Target: band gap of ZrS2 (single layer) equal to 1.253 eV ± 0.020 eV, varying the biaxial strain in its plane. Method: PBEsol, run in VASP 6.6.1. Only the settings -1, 0, +1 and +2 % can be computed.

The first run, at −1 %, gives 0.902 eV. With +1 %, the next run gives 1.149 eV. This setting was chosen because the first run, made at the outermost available setting, gave a value below the target, which leaves settings on one side only. Assuming a straight line through the last two results, the target lies near +1.8 %. The run is made at the closest available setting, +2 %, and gives 1.262 eV. With this result the target of 1.253 eV is reached within the tolerance, and the search stops.